Pressure required for a given volume per atom of AlBPN (P3m1)

For AlBPN (P3m1), the pressure is varied until the calculated volume per atom equals 11.408 Å³ within 0.030 Å³. All runs use PBEsol in CP2K 2026.2. Only the following settings can be evaluated: 0, 2, 4 and 8 GPa.

The search begins at 8 GPa, which gives 11.037 Å³. At this stage the result is too low. It is known that pressure lowers the volume per atom. The search therefore moves to 4 GPa, where the value is 11.274 Å³. The linear estimate based on the last two runs is approximately 1.7 GPa. The closest setting that can be used is 2 GPa, and it yields 11.402 Å³. This satisfies the tolerance, and the search is concluded.